**Quasiparticle mass enhancement across crystals of space group R-3m: progress toward a match**

Using PBEsol+DMFT in w2dynamics, we searched among 9 crystals of space group R-3m for one whose quasiparticle mass enhancement is 1.01, allowing a deviation of 0.01, and calculated the candidates one by one. All calculations start from structures that had previously been relaxed with r2SCAN. The DMFT results are for the paramagnetic state at 600 K.

For each of the candidates, the maximum lasting d-shell moment is available from previous calculations, as shown below.

```
candidate   max. lasting moment of a d shell (μB)
Hf2Al3Rh                                     0.04
MoGeO2                                       0.13
CoNi2RuSi8                                   0.03
MoB2                                         0.08
TaNbC2                                       0.02
ScTiN2                                       0.09
TaNiSi4                                      0.01
RhIr                                         0.11
V2AlC                                        0.21
```

Earlier results for crystals of space group R-3m show that those with a larger maximum lasting d-shell moment mostly also have a larger quasiparticle mass enhancement, and this was used to guide the choice of candidates.

The first candidate was TaNbC2, whose quasiparticle mass enhancement came out as 1.04. This is too high, so we turned next to a crystal with a smaller maximum lasting d-shell moment, namely TaNiSi4, whose maximum lasting d-shell moment is 0.01 μB. It gave 1.01. The search therefore stopped with this crystal as the one being looked for.